# Screening of point defects in crystals that contain molybdenum for a target change in volume per atom

Calculations with PBE+D3(BJ) in VASP were performed for one candidate at a time, to identify which of 14 point defects in crystals that contain molybdenum has a change in volume per atom of −1.725 % within 0.100 %. Earlier calculations give the following values of the distance to the site's neighbours for the candidates.

```json
[
  {"candidate": "W3MoSe5S3", "crystal structure": "P3m1", "defect": "Bi-doped, cell of 36 atoms", "mean distance to neighbours (Å)": 2.88},
  {"candidate": "Mo4Te4Se3S", "crystal structure": "P3m1", "defect": "Bi-doped, cell of 36 atoms", "mean distance to neighbours (Å)": 2.89},
  {"candidate": "MoTeSe", "crystal structure": "P6_3mc", "defect": "P-doped, cell of 24 atoms", "mean distance to neighbours (Å)": 2.41},
  {"candidate": "W3MoTe2Se6", "crystal structure": "P3m1", "defect": "Sb-doped, cell of 48 atoms", "mean distance to neighbours (Å)": 2.77},
  {"candidate": "Mo2Se3S", "crystal structure": "P3m1", "defect": "Re-doped, cell of 24 atoms", "mean distance to neighbours (Å)": 2.52},
  {"candidate": "WMo3Te4Se4", "crystal structure": "P3m1", "defect": "I-doped, cell of 36 atoms", "mean distance to neighbours (Å)": 2.74},
  {"candidate": "TaMoTeS3", "crystal structure": "P3m1", "defect": "Bi-doped, cell of 24 atoms", "mean distance to neighbours (Å)": 2.69},
  {"candidate": "ReMoSeS3", "crystal structure": "P3m1", "defect": "P-doped, −3% biaxial strain in the (0001) plane, cell of 24 atoms", "mean distance to neighbours (Å)": 2.45},
  {"candidate": "TiMoTeS3", "crystal structure": "P3m1", "defect": "8.33% Sb", "mean distance to neighbours (Å)": 2.74},
  {"candidate": "Mo2TeSe2S", "crystal structure": "P3m1", "defect": "8.33% V", "mean distance to neighbours (Å)": 2.43},
  {"candidate": "Mo4Te3Se2S3", "crystal structure": "P3m1", "defect": "Fe-doped, cell of 36 atoms", "mean distance to neighbours (Å)": 2.52},
  {"candidate": "W2Mo2Se5S3", "crystal structure": "P3m1", "defect": "Sc-doped, cell of 36 atoms", "mean distance to neighbours (Å)": 2.60},
  {"candidate": "ReMoSe2S2", "crystal structure": "C2/m", "defect": "12.5% Sb", "mean distance to neighbours (Å)": 2.77},
  {"candidate": "WMoTe2S2", "crystal structure": "P3m1", "defect": "12.5% P", "mean distance to neighbours (Å)": 2.42}
]
```

Earlier results for point defects in crystals that contain molybdenum show that those with a larger distance to the site's neighbours mostly have a larger change in volume per atom. This trend guided the choice of candidates.

Starting with Mo2TeSe2S with 8.33% V, the change in volume per atom comes out as −0.612 %.

To lower the result, a candidate with a smaller distance to the site's neighbours was selected: P-doped MoTeSe, with 2.41 Å. It gives −1.674 %.

This crystal meets the criterion, and the search stops here.